### A target substitution energy among bromine-doped crystals

Which of the 11 bromine-doped crystals has a substitution energy of 2.0 eV, within 0.1 eV, is found by calculating candidates in turn with LDA in CP2K. The following table lists the change in volume per atom of each candidate, known from earlier calculations.

| candidate | crystal structure | defect | change in volume (%) |
|---|---|---|---|
| SnO | P4/nmm | Br-doped, cell of 32 atoms | 7.30 |
| Bi2Sb4Te9 | Cm | Br-doped, cell of 30 atoms | -0.01 |
| ZnHgS2 | Cm | Br-doped, cell of 36 atoms | 2.91 |
| MoTeSe | P-6m2 | Br-doped, cell of 24 atoms | 0.58 |
| Sb2Te2Se | P-1 | Br-doped, cell of 30 atoms | 1.08 |
| ZrMo3Te8 | Pm | Br-doped, cell of 24 atoms | 2.58 |
| Mo4Te5S3 | Pm | Br-doped, cell of 24 atoms | 0.65 |
| Sb2TeSeS | R3m | Br-doped, −1.5% biaxial strain in the (0001) plane, cell of 35 atoms | 1.03 |
| TiMoTe2S2 | P-6m2 | Br-doped, cell of 24 atoms | 2.33 |
| PbSb2Te4 | R-3m | Br-doped, cell of 28 atoms | 0.23 |
| Cu3TeS3Cl | R3m | Br-doped, cell of 32 atoms | 0.72 |

Within bromine-doped crystals, earlier results show that candidates with a larger change in volume per atom mostly have a higher substitution energy. The next candidate is chosen accordingly. We start with Br-doped Sb2Te2Se. The result is -0.3 eV. Since the value is below the target, we move to a larger change in volume per atom and take Br-doped ZnHgS2, whose change in volume per atom is 2.91 %. The result is 0.7 eV. Too low. Next is a crystal with a larger change in volume per atom, namely Br-doped SnO (7.30 %), which gives 3.7 eV. The search ends without a match. From the results so far and the rule that guided the search, the wanted crystal should have a change in volume per atom between 2.91 % and 7.30 %, but none of the untried candidates falls in that interval. The closest result was that of Br-doped ZnHgS2, at 0.7 eV.